The aim is to find, by calculation with r2SCAN in the unnamed plane-wave code, the strain along [110] under uniaxial stress for which the maximum zone-centre phonon frequency without LO shift of C (diamond) equals 1336 cm⁻¹ within 2 cm⁻¹. Calculations are available at -1.5, -1, -0.5 and 0 % and at no other settings.

We begin at 0 %, where the calculation yields 1323 cm⁻¹. The first run was placed at one end of the range of settings, and its result came out too low. Only settings on one side are left to try, so the search moves to −1 %, which gives 1350 cm⁻¹.

Fitting a straight line to the last two runs gives an estimate of about −0.48 % for the target. With −0.5 % as the nearest available setting, the result is 1337 cm⁻¹. The target of 1336 cm⁻¹ is thereby met within the tolerance, after three runs in all.